Which of the crystals of three elements reaches the wanted mean nearest-neighbour distance

This section describes a search among 12 crystals of three elements for a mean nearest-neighbour distance of 2.22 Å, within a tolerance of 0.02 Å. Each candidate was calculated in turn with PBE as implemented in Quantum ESPRESSO 7.5. The following table gives the known mean atomic mass of each candidate.

\begin{tabular}{lrr}
\hline
candidate & structure & mean atomic mass (u) \\
\hline
AlMoN & P4/nmm & 45.65 \\
ScZrN2 & P4/mmm & 41.05 \\
Sn4Te3Se & Pm-3m & 117.08 \\
SiCO4 & P2\_1 & 17.35 \\
TiSnSe4 & I-4 & 80.41 \\
BeAu4Se6 & R-3m & 115.52 \\
Mg5ZnO6 & P2/m & 23.57 \\
AlMoN2 & P-3m1 & 37.74 \\
NiPdPt2 & Pmmm & 138.82 \\
CoPt3Si8 & R-3m & 72.40 \\
Nb2SiC & R-3m & 56.48 \\
InBSb2 & R3m & 92.29 \\
\hline
\end{tabular}

Among crystals of three elements, a higher mean atomic mass mostly goes with a larger mean nearest-neighbour distance, according to earlier results. This guides which candidate to try next.

A first calculation for TiSnSe4 gives 2.44 Å. The value lies above the target. A crystal with a lower mean atomic mass is therefore next: Nb2SiC, whose mean atomic mass is 56.48 u. It gives 2.33 Å. Fitting a straight line to the last two results gives a mean atomic mass of about 32.55 u for the target. The next candidate is AlMoN2 (37.74 u), the nearest one remaining, which gives 2.07 Å. From the last two results, a straight line suggests a mean atomic mass of about 48.55 u. The nearest candidate still available is AlMoN, with 45.65 u, and its result is 2.32 Å. A linear estimate from the last two results places the target near a mean atomic mass of 42.49 u. The closest remaining candidate is ScZrN2, at 41.05 u, which gives 2.27 Å. After five runs, the search was stopped without a match. Read together with the selection rule, the computed values point to a mean atomic mass between 37.74 u and 41.05 u, but none of the remaining candidates lies in that range. Of all results, that of ScZrN2 came closest, at 2.27 Å.